**A search among crystals that contain calcium for a prescribed band gap**

The task is to identify which of 16 crystals that contain calcium has a band gap of 3.583 eV, within 0.200 eV. The band gap is calculated with PBEsol in GPAW, one candidate at a time. The table below lists the volume per atom of the candidates, taken from earlier calculations.

| candidate | structure | volume per atom (Å³) |
|---|---|---|
| Ca5TeSe4 | I4/m | 26.6 |
| CaZn3SeS3 | P3m1 | 22.4 |
| CaTa4Sn3O14 | R-3m | 13.4 |
| CaBi2 | Cmcm | 29.9 |
| Ca4GaSb | R-3m | 32.7 |
| Ca2PH | P3m1 | 23.9 |
| Ca2SbI | P3m1 | 37.7 |
| Ca2Ge | P6_3/mmc | 25.7 |
| CaZn3F8 | Pm-3m | 11.1 |
| CaAu3 | I4/mmm | 19.2 |
| Ca2Sb | I4/mmm | 30.6 |
| BaCaHf2O6 | P4/mmm | 14.0 |
| Ca2ZnO3 | P-6m2 | 14.6 |
| CaPbC2O6 | R-3 | 13.3 |
| CaTiO3 | Pnma | 11.1 |
| Cs2CaF4 | I4/mmm | 21.0 |

Since earlier results for crystals that contain calcium show a smaller band gap mostly where the volume per atom is larger, the candidates are chosen with this in view. Starting with Ca2Ge, one obtains a band gap of 0.000 eV. As the result falls short of the target, the next candidate should have a smaller volume per atom. CaZn3F8, at 11.1 Å³, is chosen and yields 3.723 eV. Accordingly, this is the crystal sought, and the search is concluded.